### Finding the strain along [100] under uniaxial stress that gives Ba2ScTaO6 (P4/mmm) a chosen volume per atom

For Ba2ScTaO6 (P4/mmm), the volume per atom should reach 14.113 Å³, within 0.006 Å³. The task is to find the strain along [100] under uniaxial stress at which this happens. Each run is an rSCAN calculation in VASP 6.6.1. Results can be computed for 0, +0.5, +1 and +1.5 %, but not for any other setting.

The search begins at 0 %. Here the result is 14.001 Å³. So far the result is too low. Since stretching a crystal usually gives it more volume, the next setting should be +0.5 %. The run with +0.5 % gives 14.039 Å³.

A linear estimate from the last two runs puts the target near +1.47 %. The closest setting I can use is +1.5 %. The result there is 14.115 Å³. This result is within the tolerance of the target. The search ends here.